**Data on NaCl (rock salt): pressure and the resulting volume per atom**

At which pressure does the volume per atom of NaCl (rock salt) come to 20.1 Å³, within 0.2 Å³? Calculations with AM05 in ABINIT are used to answer this. Calculations are available only at the following settings: 0, 2, 4, 6 and 8 GPa.

Starting at 0 GPa, the result is 23.0 Å³.

It is known that pressure lowers the volume per atom. With the current value too high, the next run therefore uses 4 GPa and returns 20.2 Å³. That is close enough to 20.1 Å³, and no further runs are made. In total two runs were needed.